Finding the strain along [0001] under uniaxial stress that gives CdTe (wurtzite) a chosen uniaxial stress

The question here is which strain along [0001] under uniaxial stress brings the uniaxial stress of CdTe (wurtzite) to -0.32 GPa, with a tolerance of 0.06 GPa. The runs were done with sX-LDA in VASP. We can run the calculations at -1, -0.5, +0.5 and +1 %, and at no other settings.

At -1 %, the first result is -0.57 GPa. The current result is too low. We know that more stretching needs more tensile stress, so we move to -0.5 %, and the value there is -0.29 GPa. The result lies within the tolerance, and the search is done after two runs. If we interpolate between the runs, -0.32 GPa itself corresponds to about -0.554 %.